This section looks for the biaxial strain in the (0001) plane at which the band gap of Li2TaNbS6 (R3) comes to 0.872 eV (to within 0.007 eV). The calculations use optB86b-vdW in VASP 6.6.1. Before these calculations, the structures were relaxed with PBE. The choice of settings is limited to -2, -1, 0, +1 and +2 %, and no further values can be calculated.

A first calculation at 0 % yields 0.838 eV. The result falls short of the target, but it does not tell us which way to go. A second run at -1 % gives 0.801 eV.

From the last two runs, a linear estimate places the target near +0.9 %. The run at +1 %, the nearest available, yields 0.870 eV. That is close enough to the target to count, and the search ends here.